Finding the biaxial strain in its plane that gives W2Se3S (single layer) a chosen minimum direct gap

We look for the biaxial strain in its plane that brings the minimum direct gap of W2Se3S (single layer) to 1.213 eV, with a tolerance of 0.040 eV, using PBE calculations in CP2K. The set of available settings is limited to 0, +1.2, +2.4 and +4.8 %.

A first run at +2.4 % yields 1.349 eV.

This is too high. With only one run it is not clear which way to go, so a second run is made at +4.8 %. It gives 1.131 eV.

No available setting meets the target. The results for the neighbouring settings +2.4 % and +4.8 % bracket 1.213 eV, yet both lie outside the tolerance. The best we can do is +4.8 %, which gives 1.131 eV, and linear interpolation puts the target at roughly +3.9 %.